To find a crystal with a minimum direct gap of 0.86 eV, within 0.03 eV, among 9 crystals that contain indium, we calculate the minimum direct gap of the candidates one by one, with PBE+D3 in Quantum ESPRESSO 7.5. For the structures themselves we relied on a previous relaxation with PBEsol.

Each candidate's mean atomic mass is known in advance. Here they are.

```
candidate,structure,mean atomic mass (u)
In2O3,R-3c,55.5
Ga3InAsP3,P3m1,61.5
Al3In4As4P3,R3m,66.6
AlGaIn2N4,Cm,47.8
InAlSb2,I-42d,96.3
RbInH4,I-4m2,34.1
Al2GaIn2N5,R3m,42.3
GaInN2,R3m,53.1
In2S3,R-3c,65.2
```

In earlier results for crystals that contain indium, the mean atomic mass and the minimum direct gap mostly move in opposite directions: a higher mean atomic mass tends to come with a smaller minimum direct gap. This informs which candidate we take.

The search begins with InAlSb2, whose minimum direct gap turns out to be 0.58 eV.

Too low. The next candidate, In2S3, has a lower mean atomic mass of 65.2 u and gives 0.76 eV.

The straight line through the two most recent results meets the target at a mean atomic mass near 47.9 u. So AlGaIn2N4 is next, at 47.8 u, and it gives 0.86 eV.

That matches the target of 0.86 eV, so this crystal is the one sought.